### Tuning the volume per atom of PdTe2 (Pa-3) by share of Te replaced by Se

This search looks for the share of Te replaced by Se at which the volume per atom of PdTe2 (Pa-3) hits 19.873 Å³ to within 0.200 Å³, using PBEsol as implemented in VASP 6.6.1. Runs are possible only at 0, 37.5, 50, 87.5 and 100 %.

Our first setting is 100 %. It gives 19.413 Å³.
With the first run at an end of the range and its value too low, there is just one side left to search. Next in line is 50 %, giving 21.424 Å³.
Drawing a straight line through the last two points puts the target near 89 %. So we go to 87.5 %, which gives 19.973 Å³.
That is within the tolerance, so the search ends here.